For LiZnPS4 (I-4), the pressure giving a maximum zone-centre phonon frequency without LO shift of 552.5 cm⁻¹ within 1.0 cm⁻¹ is located with PBEsol calculations in VASP. Only 0, 1.5, 3 and 4.5 GPa are supported as settings for new runs.

Starting at 0 GPa, the result is 542.6 cm⁻¹.

The opening run at the outermost setting gave too low a value. The search was accordingly continued on the only side left, with 3 GPa, for which 560.0 cm⁻¹ was obtained.

The linear estimate based on the last two runs is 1.7 GPa. Taking the nearest available setting, 1.5 GPa, yields 552.0 cm⁻¹.

Since the target is reached within the tolerance, the search is complete.